**Finding the thickness of a film with (001) faces that gives Fe (bcc) a chosen density of states near the Fermi level**

This section looks for the thickness of a film with (001) faces at which Fe (bcc) has a density of states near the Fermi level of 1.13 states/eV per atom. A deviation of 0.01 states/eV per atom is allowed. The calculations use PBE+rVV10L in VASP 6.6.1. These calculations start from structures that had already been relaxed with PBE. Runs are possible only at the following settings: 4.3, 9.9, 15.6 and 21.3 Å.

The search begins at 9.9 Å. Here the result is 1.16 states/eV per atom. The result is above the target. With only one run, the direction is not yet known. A second run at 15.6 Å gives 1.13 states/eV per atom. The result matches 1.13 states/eV per atom within the tolerance. So the search stops after two runs.